The task: find the share of Si replaced by Sn that gives SiGe (zinc blende) a mean nearest-neighbour distance of 2.5052 Å, within 0.0100 Å. We calculate with revPBE in SIESTA. Only a fixed set of settings is available: 0, 25, 50, 75 and 100 %.

We start at 75 %. The result is 2.5933 Å. Too high. To find the direction we need a second point. At 25 % the result is 2.5083 Å. That is close enough to 2.5052 Å, and we stop here after two runs.